# The pressure needed for a chosen lattice parameter c in TiNb4VN6 (Pmm2)

The question is at which pressure the lattice parameter c of TiNb4VN6 (Pmm2) reaches 9.132 Å, within 0.008 Å. We answer it with PET-OMAD-S calculations in UPET 0.3.1. The available runs are at 0, 4, 8 and 12 GPa only.

The first calculation is at 0 GPa, and it gives 9.194 Å. So far the result is too high. The physics helps here: pressure usually shortens the lattice parameters. Following that, we run 8 GPa and obtain 9.117 Å. Since 0 GPa and 8 GPa bracket the target, the next run is at 4 GPa, between them: 9.155 Å. So the search ends without a match. 4 GPa and 8 GPa are adjacent settings that bracket 9.132 Å, but neither is close enough. Of the two, 8 GPa is closer, giving 9.117 Å. A linear estimate puts the crossing at about 6.4 GPa.